For KLiSe (P4/nmm), the pressure is sought at which the band gap equals 2.956 eV to within 0.030 eV. The calculations use PBEsol in VASP 6.6.1. The available settings are limited to 0, 1.5, 3 and 4.5 GPa, and no runs can be made at other values.

The search begins at 0 GPa, with a result of 2.583 eV. Since the first run was made at an extreme setting and returned a value that was too low, the search can continue in one direction only. The next run used 1.5 GPa and gave 2.787 eV. By a linear estimate from the last two runs, the target lies near 2.7 GPa. The closest available setting, 3 GPa, gives 2.962 eV. The target is 2.956 eV, and this result falls within the tolerance. The search ends after three runs.

The runs described above are tabulated here in chronological order.

```
pressure (GPa),band gap (eV)
0,2.583
1.5,2.787
3,2.962
```